Target: a band gap of 0.77 eV, within 0.10 eV. Candidates: 12 crystals of space group Pm that contain nitrogen. Each is calculated in turn with PBE in FLEUR. For each candidate, the mean atomic mass is already known. It is given below.

\begin{tabular}{lr}
\hline
candidate & mean atomic mass (u) \\
\hline
Sc3GaN4 & 33 \\
GaAlN2 & 31 \\
GaAl3N4 & 26 \\
Y4Sc2AlInN8 & 44 \\
ScAl2InN4 & 34 \\
GaIn3As3N & 82 \\
Hf4W2C3N3 & 97 \\
Y4Sc2GaInN8 & 46 \\
Ga2In2AsN3 & 61 \\
GaIn3N4 & 59 \\
Ga3InN4 & 48 \\
Ta2NbCN2 & 82 \\
\hline
\end{tabular}

The choice of candidates relies on earlier results for crystals of space group Pm that contain nitrogen. There, the band gap mostly falls as the mean atomic mass rises. Those with a higher mean atomic mass mostly have a smaller band gap.

1. Run 1: Ta2NbCN2. Result: 0.00 eV.
2. The last result is too low. A crystal with a lower mean atomic mass is next. This is Ga2In2AsN3, with a mean atomic mass of 61 u. It gives 0.00 eV.
3. The result falls short. The search moves to a lower mean atomic mass. The candidate is Y4Sc2GaInN8, at 46 u. The result is 0.76 eV.

With 0.76 eV, Y4Sc2GaInN8 matches the target of 0.77 eV. No further candidates are calculated.